# Searching among crystals that contain silicon for a given density

The question was which of 14 crystals that contain silicon would reach a density of 3.7 g/cm³, to within 0.3 g/cm³. To answer it, the density was calculated for one candidate after another with PBE, using VASP.

The known mean atomic mass of the candidates is listed in the next table.

```
candidate	structure	mean atomic mass (u)
TiSi	NiAs type	38
Co2NiSi3	P-3m1	43
ZrMoSi2	Pmmm	61
ScNbSi2	Pmc2_1	49
Si6GeC7	I-4m2	23
W3Si5Ge	Imm2	85
NiPdSi2	Pmn2_1	55
CoPd2RuSi8	P2/m	50
CaSi	NiAs type	34
Ni8Si3Ge	Pm	52
TiSiS4	P2	34
Zr2SiGeO8	I-4	34
Co4NiSi10	R-3m	38
NbVW2Si4Ge4	Pmma	76
```

Earlier results showed a trend for crystals that contain silicon: those with a higher mean atomic mass mostly had a higher density. This guided which candidate was tried. For the first candidate, ZrMoSi2, the density was 6.3 g/cm³. Since the result was above the target, I moved to a lower mean atomic mass and took Co2NiSi3 (43 u). This gave 6.6 g/cm³. The result for Co2NiSi3 moved away from the target, against the rule of thumb, which showed that the mean atomic mass was not all that mattered. The search continued. To bring the value down, a candidate with a lower mean atomic mass was needed. The choice was Si6GeC7, at 23 u, and its result was 3.6 g/cm³. This matched the target of 3.7 g/cm³, and the search was stopped.